# Finding the thickness of a film with (11-20) faces at which ZnSiN2 (P3m1) reaches a target ionisation energy

This section seeks the thickness of a film with (11-20) faces that brings the ionisation energy of ZnSiN2 (P3m1) to 6.56 eV, within 0.02 eV. The calculations are done with PBE0@PBE in GPAW 26.7.0. All calculations start from structures relaxed earlier with PBE. Only the settings 4.6, 6.1, 7.7 and 9.2 Å were available for the runs.

With 6.1 Å as the first setting, the result is 6.78 eV.

This is too high, and a single run does not show which way to go, so a second run is made at 7.7 Å. It gives 6.60 eV.

The last step went the right way but not far enough, so the next run is at 9.2 Å, further on. It gives 6.55 eV.

Since this result is close enough to the target of 6.56 eV, the search ends.